Screening crystals of space group P-3m1 for a given net spin moment per atom

Among 9 crystals of space group P-3m1, one with a net spin moment per atom of 0.28 μB, within 0.05 μB, is sought. Calculations use PBE in CP2K, for one candidate at a time.

For each candidate, the volume per atom is known from earlier work. The table collects these results.

| candidate | volume per atom (Å³) |
|---|---|
| TiAl2Co3 | 12.02 |
| MnCdTe2 | 27.09 |
| MnCdSe2 | 22.36 |
| ScTiAl2O6 | 10.36 |
| Sr2MnSnO6 | 14.85 |
| MnCdS2 | 19.51 |
| Ni2Ag3 | 16.68 |
| Ba2MnSnO6 | 16.17 |
| HfCrN2 | 10.68 |

The choice follows a trend seen in earlier results for crystals of space group P-3m1. Those with a larger volume per atom mostly have a larger net spin moment per atom.

1. We start with ScTiAl2O6. The calculated net spin moment per atom is 0.10 μB.
2. Too low. The next candidate should have a larger volume per atom. TiAl2Co3, at 12.02 Å³, gives 0.17 μB.
3. A straight line through the last two results puts the target at a volume per atom of about 14.63 Å³. Of the crystals left, Sr2MnSnO6 comes nearest, with 14.85 Å³. It gives 0.30 μB.

The crystal matches the target within the tolerance. The search ends.